**Choosing the strain along [100] under uniaxial stress at which MgFe2O4 (I4_1/amd) attains a required volume per atom**

We want the strain along [100] under uniaxial stress at which MgFe2O4 (I4_1/amd) has a volume per atom of 10.599 Å³, within 0.005 Å³. To find it, runs are made with PBEsol in GPAW. Only the settings -2.4, -1.6, -0.8 and 0 % are available for calculation.

A first calculation at 0 % yields 10.711 Å³. The value so far is too high. Since stretching a crystal usually gives it more volume, the next setting to try is -0.8 %, which gives 10.675 Å³. A straight line through the last two runs reaches the target at about -2.49 %. The nearest available setting is -2.4 %, which gives 10.601 Å³. The result falls within the tolerance, so no further runs are needed. In all, three runs were made.